For Hf2Rh (I4/mcm), I searched for the biaxial strain in the (100) plane that gives a density of 13.29 g/cm³, within 0.01 g/cm³. The runs used PBEsol in GPAW. The runs are limited to -1, 0, +1 and +2 %.

At 0 %, the first result is 13.41 g/cm³. Right now the value is too high. Since stretching a crystal usually lowers its density, I moved to +2 %. The value there is 13.29 g/cm³. This is close enough to 13.29 g/cm³. The search ends after two runs.